### Screening of crystals of the CdI2 type by density of states near the Fermi level

Search over 10 crystals of the CdI2 type. Target density of states near the Fermi level: 0.717 states/eV per atom within 0.020 states/eV per atom. Each candidate is a separate PBEsol calculation in GPAW 26.7.0.

Known volumes per atom from earlier calculations, listed by candidate:

```
candidate	volume per atom (Å³)
Ta2B	14.3
NiTe2	21.6
CaSi2	20.9
LiSi2	18.0
BaGe2	27.1
V2C	10.7
WMo2	15.4
NiGe2	14.7
Co2Pd	12.1
Cr2C	9.6
```

Guide for this search: among crystals of the CdI2 type, those with a larger volume per atom mostly have a lower density of states near the Fermi level. This comes from earlier results.

The search starts with BaGe2, which gives 0.177 states/eV per atom. Too low. So the next pick has a smaller volume per atom. Ta2B, with 14.3 Å³, gives 0.706 states/eV per atom. This is the crystal the search was for. The search ends.